# Selecting from crystals that contain selenium by minimum direct gap

The target is a minimum direct gap of 1.02 eV, within 0.08 eV, among 13 crystals that contain selenium. Each candidate is calculated separately with HSE06 in the unnamed code. Earlier calculations supply the following values of formation energy:

```
candidate            formation energy (eV/atom)
ScCuSe2 (I-42d)                          -1.188
Bi2SeO6 (Ccce)                           -0.948
KInSe2 (R-3m)                            -0.967
Ag2SeO4 (Fddd)                           -0.487
Cd5Te2Se3 (R3m)                          -0.683
CdSnPb2Se4 (R3m)                         -0.546
Ag2SnTe2Se (Cmc2_1)                      -0.245
ZnCu2GeSe4 (I-42m)                       -0.492
InAgSeS (R3m)                            -0.446
MgGeSe3 (R-3)                            -0.558
CaCu2SnSe3S (Cm)                         -0.804
TiZnCu2Se2S2 (Fmm2)                      -0.819
Zn4BeTe2Se3 (Imm2)                       -0.727
```

For crystals that contain selenium, earlier results link a higher formation energy to lower values of minimum direct gap in most cases, which guides the choice of candidate.

For ZnCu2GeSe4, the first candidate, the minimum direct gap is 0.88 eV. Too low. Moving to a lower formation energy, the next candidate is CdSnPb2Se4 (-0.546 eV/atom), which yields 0.66 eV. The step to CdSnPb2Se4 went away from the target despite the rule of thumb. Since the formation energy is not all that counts, the search goes on. Since the value falls short of the target, the next candidate should have a lower formation energy. The choice falls on Zn4BeTe2Se3 (-0.727 eV/atom), which gives 2.13 eV. Through the last two results, a straight line meets the target near a formation energy of -0.590 eV/atom. MgGeSe3, with -0.558 eV/atom, is closest of those left and gives 0.79 eV. A straight line through the last two results puts the target at a formation energy of about -0.587 eV/atom. Of the crystals left, Cd5Te2Se3 comes nearest (-0.683 eV/atom), and it gives 0.99 eV. With 0.99 eV, Cd5Te2Se3 meets the target of 1.02 eV after five runs.